Here the aim is to find, among 11 crystals that contain bismuth, one with a minimum direct gap of 0.485 eV, within 0.040 eV. The calculations use LDA in GPAW 26.7.0 and cover one candidate at a time. Before these calculations, the structures were relaxed with r2SCAN+rVV10.

The mean atomic mass is already known for all candidates. It is given in the table below.

| candidate | structure | mean atomic mass (u) |
|---|---|---|
| Ge2Bi2Se5 | P-3m1 | 106.45 |
| TaPb2BiO6 | Pmm2 | 90.03 |
| ScGeBi3S7 | P3m1 | 80.75 |
| Pb4Bi4Te5Se5 | Pm | 149.87 |
| Ba2TaBiO6 | Pmm2 | 76.06 |
| Ge2BiSbTe5 | P3m1 | 123.78 |
| ScGe2BiTe5 | P3m1 | 115.24 |
| NbPb2BiO6 | Pmm2 | 81.23 |
| GeBi3SbSe7 | P3m1 | 114.51 |
| GeBi3SbTe7 | P3m1 | 142.88 |
| GeBiSbTe4 | Cm | 130.54 |

Earlier work on crystals that contain bismuth gives a rule. A higher mean atomic mass mostly means a smaller minimum direct gap. The search follows this rule. The search starts with ScGeBi3S7. It gives 0.854 eV. This lies above the target. A crystal with a higher mean atomic mass is tried next: TaPb2BiO6, at 90.03 u. The result is 1.433 eV. Against the rule of thumb, TaPb2BiO6 moved the result away from the target. So the mean atomic mass is only a rough guide. The search goes on. Since the value is too high, the search moves to a higher mean atomic mass and takes Ge2BiSbTe5 (123.78 u), which yields 0.496 eV. This crystal is the one sought. The search took three runs.